### Crystals with the rock-salt structure: screening by lattice parameter a

The question considered here is which of 9 crystals with the rock-salt structure has a lattice parameter a of 6.1739 Å, within 0.0600 Å. The lattice parameter a is calculated for one candidate at a time with PBE+D4 in the unnamed plane-wave code. The mean atomic mass is already known for each candidate and is listed below:

| candidate | mean atomic mass (u) |
|---|---|
| TbN | 86.5 |
| MgO | 20.2 |
| LuN | 94.5 |
| ZrS | 61.6 |
| LaS | 85.5 |
| InAs | 94.9 |
| TaC | 96.5 |
| YSb | 105.3 |
| FeO | 35.9 |

Earlier results for crystals with the rock-salt structure show that those with a higher mean atomic mass mostly have a larger lattice parameter a. This guides the choice of candidates.

The search begins with MgO. Its lattice parameter a is calculated to be 4.2262 Å. Since the value is too low, YSb is calculated next, its mean atomic mass (105.3 u) being higher. The result is 6.1349 Å. The search thus ends with this crystal, whose value matches the target of 6.1739 Å within the tolerance.